For CdSnO2 (P4/nmm), I look for the pressure that brings the lattice parameter a to 4.0115 Å, with a tolerance of 0.0010 Å. Each run is an r2SCAN+D3(BJ) calculation in VASP. The settings at which I am able to carry out runs are 0, 0.5, 1 and 1.5 GPa.

At 1 GPa the calculation gives 3.9973 Å.

My result is too low at this point. Since pressure usually shortens the lattice parameters, the next setting should be 0 GPa. It gives 4.0110 Å. This is within the tolerance, so the search ends here.